This section searches 11 crystals that contain mercury for one with a Young's modulus of 57.7 GPa. A deviation of 2.0 GPa is allowed. Each candidate is calculated separately with PET-OMAD-S in UPET. We begin with known values. The following table gives the mean nearest-neighbour distance of each candidate from earlier calculations.

```
candidate            mean nearest-neighbour distance (Å)
MgZn3Hg2S6 (Cm)                                     2.38
Hg3SeS2 (Imm2)                                      2.56
Cd2Hg2Te2SeS (Pmm2)                                 2.65
Y2ZnHg (Heusler)                                    3.12
CdHg3S4 (P-43m)                                     2.53
HgAs2 (I4_122)                                      2.54
HgSnTeSe (R3m)                                      2.94
Hg2SeS (P-4m2)                                      2.58
BeHgS2 (P6_3mc)                                     2.19
Na2HgCl3 (P-3m1)                                    2.84
Sr2Hg (I4/mmm)                                      3.38
```

We use a trend to guide the search. For crystals that contain mercury, earlier results link a larger mean nearest-neighbour distance to a lower Young's modulus in most cases.

The first crystal to be calculated is Na2HgCl3. It gives 26.2 GPa. Since the value is too low, the search moves to a smaller mean nearest-neighbour distance. The next candidate is BeHgS2, with 2.19 Å. It gives 78.1 GPa. From the last two results, a straight line points to a mean nearest-neighbour distance near 2.45 Å. Among those left, MgZn3Hg2S6 has the closest value, 2.38 Å. The calculation gives 58.1 GPa. This crystal meets the target. No further candidates need to be checked.